Among 9 crystals of space group Pm-3m, we look for one whose bulk modulus lies within 8.0 GPa of 32.3 GPa. The calculations use VASP at the PBEsol level, one candidate at a time. For reference, the table below lists the volume per atom of every candidate, taken from earlier calculations.

| candidate | volume per atom (Å³) |
|---|---|
| ZnCo3C | 10.014 |
| Y3GaP4 | 21.300 |
| Lu3MgO | 20.147 |
| Y4O | 23.187 |
| Ca3SnSe | 31.379 |
| Hf3TaC4 | 11.835 |
| Rb4Br3Cl | 38.955 |
| La3AlN | 25.388 |
| BaPb3F8 | 17.573 |

Among crystals of space group Pm-3m, a larger volume per atom has mostly gone with a lower bulk modulus in earlier results. The search uses this to decide which candidate to try. We begin with Y3GaP4, which gives 85.7 GPa. The result lies above the target. We therefore move to a larger volume per atom and try La3AlN (25.388 Å³), which gives 71.8 GPa. The last two results, joined by a straight line, indicate a volume per atom of around 37.005 Å³. The closest candidate still available is Rb4Br3Cl (38.955 Å³). Its result is 14.5 GPa. Drawing a straight line through the two most recent results points to a volume per atom near 34.740 Å³. We therefore try Ca3SnSe (31.379 Å³) and obtain 37.7 GPa. The value is close enough to 32.3 GPa, so this is the crystal required.